Using the strain along [001] under uniaxial stress to bring the minimum direct gap of Ba3ZrTi2O9 (P4mm) to a chosen value

We used VASP 6.6.1 with AM05 to work out which strain along [001] under uniaxial stress gave Ba3ZrTi2O9 (P4mm) a minimum direct gap of 1.937 eV, allowing 0.007 eV either way. The geometries came from an earlier relaxation with r2SCAN. Only the settings -1, -0.5, 0, +0.5 and +1 % are admissible for the calculations.

To begin with we ran at 0 %, and the result was 1.978 eV. The value so far was too high. One point could not tell us the direction, so a second run at -0.5 % was needed, and it gave 1.940 eV. That fell inside the tolerance, and we were done after two runs.